Transverse speed of sound among crystals of space group R-3

The question was which of 13 crystals of space group R-3 had a transverse speed of sound of 2.32 km/s, within 0.10 km/s. The transverse speed of sound was calculated for one candidate at a time with PBE in VASP.

Below, the already known mean atomic mass is listed for every candidate.

```
candidate	mean atomic mass (u)
Li2NbBiO6	41.2
LaScB2O6	30.1
Pr2TiAlO6	45.3
HfNiO3	57.0
Al3GaO6	24.7
CdSnO3	55.8
ZnGeCl6	43.8
SnPbBi2O6	84.0
Sc2AlBiO6	42.2
Sc2SnPbO6	51.2
TaPb2BiO6	90.0
Al2O3	20.4
ZnSnCl6	49.6
```

In earlier results for crystals of space group R-3, those with a higher mean atomic mass tended to have a lower transverse speed of sound. Candidates were chosen with this in mind.

First, Sc2AlBiO6 was taken, giving a transverse speed of sound of 3.55 km/s.

A candidate with a higher mean atomic mass was needed because the result was too high. HfNiO3, with 57.0 u, gave 2.84 km/s.

Since the value exceeded the target, the next candidate was SnPbBi2O6, with a higher mean atomic mass of 84.0 u. Its result was 1.97 km/s.

The search stopped at this point. Its guiding rule, applied to the results obtained so far, pointed to a mean atomic mass between 57.0 u and 84.0 u. No untried candidate had a mean atomic mass in that interval. The nearest value found was 1.97 km/s, for SnPbBi2O6.